This page tracks a search through 14 crystals that contain lead for an elastic constant C12 of 22.4 GPa within 3.0 GPa, with each candidate calculated separately in the unnamed plane-wave code at the PBE level.

We start from the formation energy of each candidate, which earlier calculations provide, as shown in the following table.

```
candidate,structure,formation energy (eV/atom)
Ge3Pb,P-4m2,0.175
ZnPbSeS,R3m,-0.562
Be3PbO4,P-62c,-2.231
HfTi2Pb3O9,P4mm,-2.361
ZrTiPb2O6,Fm-3m,-2.352
SnPbTeS,R3m,-0.395
Lu3PbS4,Pm-3m,-1.350
SnPb2Se3,P-3m1,-0.522
HfTiPb2O6,P4mm,-2.403
HfTi2PbO6,P4/mmm,-2.319
La2Pb,P6_3/mmc,-0.469
Ba2TiPbO6,Fm-3m,-2.375
SnPbO3,cubic perovskite,-1.318
Si4Ge5Pb,I-4m2,0.122
```

To pick candidates, we rely on what earlier results for crystals that contain lead show: those with a higher formation energy mostly have a lower elastic constant C12. For ZrTiPb2O6, the first candidate, the calculation yields 103.8 GPa. That is too high, so a crystal with a higher formation energy is next: Si4Ge5Pb, whose formation energy is 0.122 eV/atom. It gives 27.5 GPa. The target lies below this value. The next crystal should have a higher formation energy, and Ge3Pb, at 0.175 eV/atom, is chosen. Its result is 21.1 GPa. That matches the target of 22.4 GPa closely enough, and this crystal is the one the search was after.